**Search for the share of S replaced by Te at which LaS (rock salt) reaches a target Young's modulus**

Which share of S replaced by Te gives LaS (rock salt) a Young's modulus of 72 GPa, within 3 GPa? This is determined with PBEsol in VASP 6.6.1. Runs are possible only at the following settings: 0, 25, 50, 75 and 100 %.

The first run, at 0 %, gives 114 GPa.
Because the first run, at the end of the range, already came out too high, the search moves to the remaining side and continues with 25 %: 97 GPa.
The step moved toward the target but fell short. At 50 % the result is 84 GPa.
By a straight line through the last two runs, the target lies near 73 %. At 75 %, the nearest available setting, the result is 73 GPa.
This meets the target within the tolerance. The search ends after four runs.